Question: what biaxial strain in the (001) plane gives In2CO (P4/mmm) a strain normal to the plane of -1.349 %, within 0.100 %? Runs at several settings with PBE in VASP answer it. The calculations are limited to -2, -1, +1 and +2 %, and no other settings are possible.

The first run, at -2 %, gives 1.562 %. Current value: too high. Because a crystal that is stretched in a plane usually gets thinner across it, the search moves toward -1 %. Result: 0.773 %.

A straight line through the last two runs reaches the target at about +1.7 %. The nearest available setting is +2 %, which gives -1.388 %. With this, the target -1.349 % is met within the tolerance. The search is complete.